### Finding the biaxial strain in the (001) plane at which AlP (zinc blende) reaches a target band gap

Here the biaxial strain in the (001) plane is varied until the band gap of AlP (zinc blende) comes to 1.437 eV, allowing 0.020 eV either way. Each run is a PBEsol calculation in Quantum ESPRESSO 7.5. Runs can be set up at -4.5, -3, -1.5 and 0 %, but not at any setting other than these.

The first calculation is at -3 % and yields 1.178 eV. That is too low, and from one run alone it is not clear which way to go, so a second run is made at 0 %. It gives 1.450 eV. That is within tolerance of the target, so the search stops here. Between the runs, an interpolation gives about -0.14 % as the setting for exactly 1.437 eV.